The aim is to find, among 9 crystals that contain indium, a crystal whose minimum direct gap comes to 0.8 eV within 0.1 eV. The minimum direct gap of one candidate at a time is calculated with optB86b-vdW in VASP. Structural relaxation was done in a separate, earlier step with PBEsol, and the values here were computed on the resulting structures. The following table lists the candidates together with their mean atomic masses, which were available beforehand.

| candidate | structure | mean atomic mass (u) |
|---|---|---|
| Al2InP3 | P3m1 | 43.6 |
| Ga3InN4 | Cm | 47.5 |
| Al2InSb3 | P3m1 | 89.0 |
| AlInS3 | R3c | 47.6 |
| ScInN2 | I4_1/amd | 46.9 |
| GaInO3 | R-3 | 46.5 |
| Al2InAs3 | P3m1 | 65.6 |
| AlInS3 | R-3c | 47.6 |
| Ga2In4As3P3 | Cm | 76.4 |

For crystals that contain indium, earlier results show that the mean atomic mass and the minimum direct gap mostly move in opposite directions, with a higher mean atomic mass usually meaning a smaller minimum direct gap. This pattern guided which candidates were tried. The search starts with Al2InSb3, whose minimum direct gap comes out at 0.5 eV. That result is too low, so the next candidate is a crystal with a lower mean atomic mass: Ga2In4As3P3, whose mean atomic mass is 76.4 u. It gives 0.2 eV. The result for Ga2In4As3P3 moved away from the target, against the rule of thumb, which shows that the mean atomic mass is not all that matters. The search continues from here. Being below the target, this calls for a lower mean atomic mass. The next candidate is therefore Al2InAs3, whose mean atomic mass of 65.6 u leads to 0.8 eV. This crystal is the one that was looked for, and the search stopped here.